The task is to find which of 14 crystals that contain zinc has a band gap of 2.076 eV, within 0.100 eV. The band gap is calculated for one candidate at a time with PBEsol+D3(BJ) in GPAW 26.7.0. The structures used here are those obtained from a relaxation with PBEsol. The mean atomic mass of each candidate, known beforehand, is given in the table below.

<table>
<tr><th>candidate</th><th>structure</th><th>mean atomic mass (u)</th></tr>
<tr><td>MgZn2Te3</td><td>P3m1</td><td>89.6</td></tr>
<tr><td>ZnCd2Ge</td><td>F-43m</td><td>90.7</td></tr>
<tr><td>Zn3Hg3Te4Se2</td><td>Cm</td><td>122.2</td></tr>
<tr><td>ZnHgSe2</td><td>P3m1</td><td>106.0</td></tr>
<tr><td>Zn2Al5Cu3</td><td>Cm</td><td>45.6</td></tr>
<tr><td>Mg3ZnF8</td><td>Immm</td><td>24.2</td></tr>
<tr><td>MgZnO2</td><td>C2/m</td><td>30.4</td></tr>
<tr><td>Cu2ZnSnSe4</td><td>I-4</td><td>78.4</td></tr>
<tr><td>MgZn8CdSe10</td><td>Pm</td><td>72.5</td></tr>
<tr><td>Zn4TeSe3</td><td>Cm</td><td>78.3</td></tr>
<tr><td>Zn5TeSe4</td><td>Imm2</td><td>77.0</td></tr>
<tr><td>Zn2HgSe3</td><td>Imm2</td><td>94.7</td></tr>
<tr><td>ZnBeS2</td><td>P3m1</td><td>34.6</td></tr>
<tr><td>ZnSe2C2</td><td>Pc</td><td>49.5</td></tr>
</table>

For crystals that contain zinc, previous results indicate that the band gap is mostly smaller when the mean atomic mass is higher. This is used to order the candidates.

Starting with MgZn2Te3, the result was 1.319 eV.

Too low. Following the rule of thumb, Zn5TeSe4 was chosen next for its lower mean atomic mass of 77.0 u, and it gave 0.885 eV.

Against expectation, Zn5TeSe4 gave a result further from the target. The mean atomic mass does not account for everything, and the search goes on. As the value is too low, the search moved to a lower mean atomic mass, choosing ZnSe2C2 (49.5 u). The calculation gave 0.000 eV.

For ZnSe2C2, the result moved in the wrong direction. This shows that the mean atomic mass is not all that matters. The search continues with the remaining candidates. As the value is too low, the search moved to a lower mean atomic mass, choosing MgZnO2 (30.4 u). The calculation gave 2.142 eV.

The result matches the target of 2.076 eV, so this is the crystal that was looked for. The search took four runs.